### Finding a match for a given density in crystals of space group I422

There are 12 crystals of space group I422. We need one with a density of 3.00 g/cm³ within 0.40 g/cm³. Each candidate is run separately with PET-OMAD-S in UPET.

Candidates and their known mean atomic mass:

\begin{tabular}{lr}
\hline
candidate & mean atomic mass (u) \\
\hline
Na4MgCu & 29.97 \\
InTlAg2I4 & 130.32 \\
GaIn3Se4 & 91.26 \\
GaIn3S4 & 67.80 \\
PtRhPb4 & 187.80 \\
Hf4ZnSi & 134.57 \\
GaIn3Te4 & 115.57 \\
GaIn3P4 & 67.26 \\
HgRhPb4 & 188.72 \\
Zr10CrSb5 & 98.31 \\
SrCaO4 & 31.95 \\
Al4CuRh & 45.73 \\
\hline
\end{tabular}

Earlier results for crystals of space group I422 show that a higher mean atomic mass mostly goes with a higher density. This guides the choice.

First candidate: Hf4ZnSi. Its density is 12.05 g/cm³. Too high, so we look for a lower mean atomic mass. Na4MgCu has 29.97 u. It gives 1.80 g/cm³. The last two results, on a straight line, point to a mean atomic mass of about 42.22 u. Al4CuRh (45.73 u) is nearest and gives 5.11 g/cm³. By a straight line through the last two results, the target lies near 35.68 u in mean atomic mass. SrCaO4 is closest at 31.95 u. It gives 4.30 g/cm³. Summary after four runs: the wanted crystal should have a mean atomic mass from 29.97 u to 31.95 u. This estimate comes from the results and the search rule. No remaining candidate fits the interval. The best result was 1.80 g/cm³, for Na4MgCu.